### Searching crystals of four elements for a target band gap

This part records a search among 14 crystals of four elements for a band gap of 0.8 eV, within 0.2 eV. Each candidate was calculated on its own with HSE06 in VASP 6.6.1. The geometries were relaxed with r2SCAN in a separate step before I ran these calculations. I already had the mean atomic mass of each candidate. The list follows.

<table>
<tr><th>candidate</th><th>structure</th><th>mean atomic mass (u)</th></tr>
<tr><td>Al2In2AsP3</td><td>Amm2</td><td>56.43</td></tr>
<tr><td>CdAg2SiTe4</td><td>Aem2</td><td>108.33</td></tr>
<tr><td>Mg2SiGeP4</td><td>I-4</td><td>34.15</td></tr>
<tr><td>CsKNb2O6</td><td>R3m</td><td>45.38</td></tr>
<tr><td>GaAgSiSe4</td><td>I-4</td><td>74.51</td></tr>
<tr><td>Cd3Hg3SeS5</td><td>P3m1</td><td>98.19</td></tr>
<tr><td>AlB2AsP2</td><td>I-4m2</td><td>30.91</td></tr>
<tr><td>Ag3Bi2SbSe6</td><td>P-3m1</td><td>111.43</td></tr>
<tr><td>Ba2TiSnO6</td><td>Pmm2</td><td>53.72</td></tr>
<tr><td>Al3In2Sb2P3</td><td>Cm</td><td>64.70</td></tr>
<tr><td>TiAlRhRu</td><td>P4mm</td><td>69.71</td></tr>
<tr><td>Mg4TiSnO8</td><td>F-43m</td><td>27.98</td></tr>
<tr><td>Al2GaB2As5</td><td>Imm2</td><td>51.99</td></tr>
<tr><td>AlGa6InSb8</td><td>F-43m</td><td>95.89</td></tr>
</table>

I chose candidates using a trend from earlier results for crystals of four elements. Within this group, a higher mean atomic mass is mostly accompanied by a smaller band gap. For the first candidate, Mg4TiSnO8, I obtained 4.8 eV. Since the result was too high, the next candidate needed a higher mean atomic mass. I chose Cd3Hg3SeS5, with 98.19 u, and got 0.9 eV. With this result within the tolerance, the search is over after two runs, and this is the crystal I was after.